Search over strain along [110] under uniaxial stress for a target density of states near the Fermi level of Fe5Co4Pd (P4/m)

At which strain along [110] under uniaxial stress does the density of states near the Fermi level of Fe5Co4Pd (P4/m) come to 0.758 states/eV per atom? The tolerance is 0.008 states/eV per atom. Runs are done with PBEsol in Quantum ESPRESSO. Calculations can be done for -2.4, -1.6, -0.8 and 0 % and for no other settings.

The first run is at 0 %. It gives 0.901 states/eV per atom. Run one was at an extreme setting. The value was above the target. Only one direction is left to search. -0.8 % was tried next. Result: 0.895 states/eV per atom.

The value moved toward the target but did not reach it. -1.6 %, further on, gives 0.757 states/eV per atom. This lies within the tolerance. The search ends.